### Finding the biaxial strain in the (0001) plane that gives Bi2Se3 (R-3m) the wanted band gap

For Bi2Se3 (R-3m), we want the biaxial strain in the (0001) plane at which its band gap equals 0.329 eV within 0.008 eV. Runs with r2SCAN+rVV10 in VASP settle this. The calculations start from structures that had already been relaxed with PBE+D3(BJ). Calculations were possible only at 0, +1, +2 and +3 %.

The search begins at 0 %, with a result of 0.389 eV.
With the first run at an extreme setting and its value too high, every remaining setting lies on one side of it. Of these, we take +2 % next, and it gives 0.275 eV.
A straight line through the last two runs reaches the target at about +1.1 %. The nearest available setting is +1 %, which gives 0.331 eV.
With this result inside the tolerance, we can stop the search.